A crystal with a chosen degree of spin polarisation near the Fermi level from among crystals that contain platinum

Among 10 crystals that contain platinum, we look for one whose degree of spin polarisation near the Fermi level comes to 47.5 % within 1.0 %, calculating the degree of spin polarisation near the Fermi level with WC in SIESTA for one candidate after another. The table below gives the mean nearest-neighbour distance of every candidate, taken from earlier calculations.

```
candidate           mean nearest-neighbour distance (Å)
MnFeCo3Pt3 (R-3m)                                  2.62
CoPt (P4/mmm)                                      2.63
FePt3 (Cu3Au type)                                 2.73
FePt (CsCl type)                                   2.62
Fe3NiPt2 (P4/mmm)                                  2.50
MnFePt2 (I-4m2)                                    2.64
Mn3Zn4Pt (Cmmm)                                    2.62
VPt (CsCl type)                                    2.68
FeCoNiPt (Pmmm)                                    2.55
Ni3Pt (Pmmm)                                       2.47
```

Earlier results for crystals that contain platinum show that those with a larger mean nearest-neighbour distance mostly have a lower degree of spin polarisation near the Fermi level. This guides the choice among the candidates.

Taking CoPt as the first candidate, we obtain a degree of spin polarisation near the Fermi level of 64.2 %. This is too high, so a crystal with a larger mean nearest-neighbour distance comes next: FePt3, whose mean nearest-neighbour distance is 2.73 Å. It gives 35.9 %. Joining the last two results by a straight line suggests a mean nearest-neighbour distance of about 2.69 Å for the target. Among the crystals not yet calculated, VPt, with 2.68 Å, lies nearest, and its result is 47.2 %. This is the crystal that was sought, and the search ends here.